Solution: choosing the biaxial strain in the (001) plane that gives AlB2N3 (P-4m2) its wanted minimum direct gap

Problem: at which biaxial strain in the (001) plane does the minimum direct gap of AlB2N3 (P-4m2) reach 4.59 eV, within 0.01 eV? Calculations with HSE06 in VASP answer this. At settings other than 0, +0.5, +1 and +1.5 %, no runs are possible.

Starting at 0 %, the result is 4.71 eV. At the outermost setting the value was already too high. The remaining settings therefore all lie on one side, and +0.5 % comes next, giving 4.66 eV.

The straight line through the last two points meets the target near +1.20 %. Next, then, is +1 %, with 4.58 eV. This is within the tolerance, so the search ends here.